Finding the biaxial strain in the (0001) plane that gives CaHgSO (P6_3mc) a target strain normal to the plane

At which biaxial strain in the (0001) plane does the strain normal to the plane of CaHgSO (P6_3mc) reach 1.5 %, within 0.2 %? I answer this with PBEsol calculations in the unnamed code. Runs were possible only at -1.6, -0.8, +0.8 and +1.6 %, so the answer is limited to these settings.

The run at +1.6 % comes first and gives -1.6 %. So far the result is too low, and a crystal that is stretched in a plane usually gets thinner across it. I therefore tried -0.8 % next and got 0.8 %. The last two runs, joined by a straight line, point to about -1.50 %. I take -1.6 % as the nearest setting and obtain 1.5 %. This falls within the tolerance, so I ended the search.